The task is to find the pressure that brings the maximum zone-centre phonon frequency without LO shift of AlCoO3 (R-3) to 735 cm⁻¹, within 2 cm⁻¹. Each run is a PBEsol calculation in VASP. Only the settings 0, 3, 6 and 9 GPa are open to us.

The first run, at 0 GPa, gives 722 cm⁻¹. The search starts at the edge of the range of settings. That first value is already too low. So every remaining candidate lies on one side. Next comes 6 GPa. The result is 746 cm⁻¹.

A linear estimate from the last two runs points to about 3.2 GPa. The closest setting we can use is 3 GPa. The result there is 734 cm⁻¹. The target was 735 cm⁻¹. This result lies within the tolerance, so we stop after three runs.